The task is to identify which of 10 crystals that contain titanium has a density of states near the Fermi level of 1.43 states/eV per atom, within 0.03 states/eV per atom. The density of states near the Fermi level is calculated for one candidate at a time with PBEsol in ABINIT. The following table summarises the volume per atom of the candidates, taken from earlier calculations.

```
candidate    structure  volume per atom (Å³)
TiWN2            P-6m2                  9.74
TiSb       zinc blende                 29.43
TiCu2AgMo         I4mm                 14.11
TiSb         rock salt                 21.09
TiAg         CsCl type                 16.90
TiTa3C4         I4/mmm                 10.70
TiCrN2          P4/mmm                  8.95
TiS          NiAs type                 14.27
Ti3NbN4           Pmmm                  9.62
TiSi2             Fddd                 13.78
```

Previous results for crystals that contain titanium suggest that a larger volume per atom is mostly accompanied by a higher density of states near the Fermi level. The next candidate is chosen on this basis. For TiAg, the first candidate, the calculated density of states near the Fermi level is 0.94 states/eV per atom. With the result too low, a candidate with a larger volume per atom is selected, namely TiSb (rock salt) at 21.09 Å³. It yields 1.01 states/eV per atom. The result lies below the target, so TiSb (zinc blende) is taken next because of its larger volume per atom of 29.43 Å³. It gives 1.44 states/eV per atom. The crystal sought has thus been found after three runs.